Search among single layers for a given electron affinity

With vdW-DF-C09 in SIESTA, 13 single layers are calculated one at a time until an electron affinity within 0.20 eV of 4.20 eV is found. The band gap of each candidate is known from earlier calculations and is listed below.

| candidate | band gap (eV) |
|---|---|
| GeBi2Te4 | 1.07 |
| In2SeS | 1.82 |
| PbO | 2.63 |
| MoO3 | 1.42 |
| MoSe2 | 1.55 |
| Sn3Se2S4 | 0.92 |
| IO3 | 1.27 |
| GeS | 1.47 |
| BiSbTe3 | 0.92 |
| CdI2 | 2.72 |
| MgI2 | 3.71 |
| YIO | 3.48 |
| WMoSe4 | 1.57 |

Earlier results for single layers show that those with a larger band gap mostly have a smaller electron affinity. This guides the choice of candidates.

Candidate 1: Sn3Se2S4. Result: 5.42 eV.

This is too high, so a crystal with a larger band gap is taken next: WMoSe4, with 1.57 eV. It gives 3.93 eV.

Estimate (straight line through the last two results): band gap about 1.45 eV. Nearest remaining: GeS (1.47 eV). Result: 3.31 eV.

Deviation from the rule for GeS: result further from target. The band gap is not all that counts. Search continued. Since the value lies below the target, GeBi2Te4 is chosen for its smaller band gap of 1.07 eV. Its result is 4.17 eV.

This crystal meets the target of 4.20 eV, which concludes the search after four runs.